For GaAlAs2 (Cm), we searched for the thickness of a film with (010) faces that brings the ionisation energy to 5.66 eV, allowing a deviation of 0.02 eV, using PBEsol as implemented in VASP 6.6.1. Runs are available at 4, 6, 8 and 10 Å and at no other settings.

A first run at 6 Å returns 5.40 eV. This is too low, and a single run does not tell us which way to go, so we made a second run at 10 Å. It gives 5.30 eV.

That step moved away from the target, so we turned around and tried 4 Å, which yields 5.66 eV. That result lies within the tolerance, and no further runs were needed. The search took three runs in total.

We list the complete sequence of runs below, from first to last.

```json
[
  {"thickness (Å)": 6, "ionisation energy (eV)": 5.40},
  {"thickness (Å)": 10, "ionisation energy (eV)": 5.30},
  {"thickness (Å)": 4, "ionisation energy (eV)": 5.66}
]
```